**Selecting among films that contain tellurium by their ionisation energies**

Which of 10 films that contain tellurium reaches an ionisation energy of 5.033 eV within 0.040 eV? I address this with PBEsol calculations in Quantum ESPRESSO, one candidate after another.

From earlier calculations, I have the following values of band gap for the candidates.

\begin{tabular}{lrrr}
\hline
candidate & crystal structure & film & band gap (eV) \\
\hline
Zn4TeSe2S(11-20) & P3m1 & 10.0 Å & 1.670 \\
ZnCd3Te4(010) & Cm & 4.5 Å & 2.375 \\
CdTe(10-10) & wurtzite & 15.8 Å & 1.100 \\
Zn4HgTe5(11-20) & R3m & 4.4 Å & 1.959 \\
Hg5TeSe4(100) & I-4m2 & 8.8 Å & 0.454 \\
Ge2Sb2Te5(010) & Cm & 12.0 Å & 0.353 \\
Pb6Te3Se2S(010) & C2/m & 19.9 Å & 0.367 \\
HgPbTeS(11-20) & R3m & 9.6 Å & 1.117 \\
Ge3Sn2Te3S2(010) & Cm & 4.1 Å & 1.007 \\
Y2TeO6(10-11) & R-3 & 14.7 Å & 2.852 \\
\hline
\end{tabular}

Earlier results for films that contain tellurium show that those with a larger band gap mostly have a higher ionisation energy. I use this trend to guide the choice of the next candidate. I start with Zn4TeSe2S(11-20), whose ionisation energy comes out as 5.364 eV. The result exceeds the target. I therefore choose CdTe(10-10), whose band gap is smaller at 1.100 eV, and obtain 5.255 eV. With the result above the target, I move to Hg5TeSe4(100), whose band gap of 0.454 eV is smaller. The calculation gives 5.147 eV. Since the value is too high, the next candidate should have a smaller band gap. I take Ge2Sb2Te5(010) (0.353 eV), which yields 4.545 eV. With the result below the target, I move to Pb6Te3Se2S(010), whose band gap of 0.367 eV is larger. The calculation gives 4.648 eV. I conclude the search after five runs without finding the wanted crystal. The search rule, together with the computed values, places the required band gap between 0.367 eV and 0.454 eV, and none of the candidates not yet tried lies there. Of all results, the value for Hg5TeSe4(100), 5.147 eV, came closest.